The aim is a maximum zone-centre phonon frequency without LO shift of 623.04 cm⁻¹ (within 20.00 cm⁻¹) among 17 crystals of space group R3m. MACE-MPA-0 calculations in MACE 0.3.16 treat one candidate at a time. From earlier calculations, the bulk modulus of every candidate is already known and is given in the following table.

```
candidate,bulk modulus (GPa)
Zr3Ta4C7,329.5
HfTi6C2N5,267.5
Y2ScAlN4,184.8
ZnGeN2,146.9
GaIn4P5,68.1
TiTaNb2C3,236.4
Mg3Cu4O7,121.1
HfCoSi2Ge2,119.4
Mg3Cd2Te2Se3,39.8
CdSnP2,53.1
BaHfS2,50.2
In4CdAs4Se,49.9
Ta2Nb2C3,295.8
Al4Sb3As3P4,43.0
Cu5Se2S3,70.4
MgMnSeS,71.6
Fe2Co2Pd,170.3
```

Among crystals of space group R3m, a higher bulk modulus has mostly gone with a higher maximum zone-centre phonon frequency without LO shift in earlier results. The choice of candidates follows this trend.

For Cu5Se2S3, the first candidate, the calculated maximum zone-centre phonon frequency without LO shift is 295.72 cm⁻¹. A higher bulk modulus is needed, and TiTaNb2C3 (236.4 GPa) is calculated next, returning 636.97 cm⁻¹. This identifies the crystal sought, which concludes the search.